Finding the right density among crystals of space group Pm

Our candidates are 10 crystals of space group Pm. The goal is a density of 5.8 g/cm³, within 0.1 g/cm³. Each calculation uses MACE-MPA-0+D3(BJ) in MACE and covers one crystal. For each candidate we already know the mean atomic mass. The table lists it.

\begin{tabular}{lr}
\hline
candidate & mean atomic mass (u) \\
\hline
SbAs3Te4Se2 & 101 \\
HfTi2SiO8 & 36 \\
Si2Ge3SnN8 & 36 \\
Cd8TeSe3S4 & 87 \\
Al2GaBSb4 & 78 \\
NiPtRu2Ge4 & 93 \\
ZnCd2SnO4 & 59 \\
GaIn5As3P3 & 80 \\
HfTiAs2Br2 & 89 \\
LiInBi7SbTe14 & 146 \\
\hline
\end{tabular}

Earlier results for crystals of space group Pm link the two properties: a higher mean atomic mass mostly comes with a higher density. This holds for crystals of space group Pm, and we use it to guide the choice.

The first candidate is NiPtRu2Ge4. Its density comes out as 10.5 g/cm³. Too high. The next candidate should have a lower mean atomic mass. We choose HfTi2SiO8, whose mean atomic mass is 36 u, and get 5.8 g/cm³. So the search ends here, after two runs. This is the crystal we wanted.